Candidates from a set of 10 crystals that contain chromium are calculated in turn, with r2SCAN in the unnamed code, until one has an elastic constant C12 within 5.00 GPa of 121.16 GPa. The formation energy of each candidate is known from earlier calculations and is listed below.

| candidate | formation energy (eV/atom) |
|---|---|
| CsLiCrO4 (F-43m) | -2.173 |
| Cr2N (P-31m) | -0.252 |
| CrMoC2 (P4/mmm) | 0.039 |
| Cr2Ga (I4/mmm) | 0.127 |
| CrBiO3 (R32) | -1.644 |
| Nb5Cr4W (P4/mmm) | 0.153 |
| Cr2Al (I4/mmm) | 0.032 |
| Rb3Cr2Cl9 (P6_3/mmc) | -1.903 |
| Ti2CrPt (Heusler) | -0.523 |
| Ta8Cr (I4/mmm) | 0.062 |

The choice is guided by earlier results for crystals that contain chromium. In these, a higher formation energy mostly accompanies a higher elastic constant C12.

Rb3Cr2Cl9 is calculated first and gives an elastic constant C12 of 10.00 GPa. Since the value is too low, the search moves to a higher formation energy. Cr2N, with -0.252 eV/atom, gives 165.88 GPa. A straight line through the two most recent points reaches the target at a formation energy of roughly -0.726 eV/atom. The nearest candidate left is Ti2CrPt, at -0.523 eV/atom, and its result is 120.22 GPa. The search is complete. This crystal is the one that was looked for.